### Locating the biaxial strain in the (10-10) plane at which Ba2PCl (R-3m) reaches a target volume per atom

The question is which biaxial strain in the (10-10) plane brings the volume per atom of Ba2PCl (R-3m) to 34.632 Å³, within 0.100 Å³. Calculations with PBEsol in VASP answer it. Runs are available only at -1.5, 0, +1.5 and +3 %.

The first run, at +3 %, gives 35.200 Å³. Stretching a crystal usually gives it more volume. With the value too high, the next run uses 0 % and gives 33.920 Å³. The last two runs, joined by a straight line, put the target near +1.7 %. The run at +1.5 %, the closest setting available, gives 34.565 Å³. The target is 34.632 Å³, and this result is within tolerance. The search ends after three runs.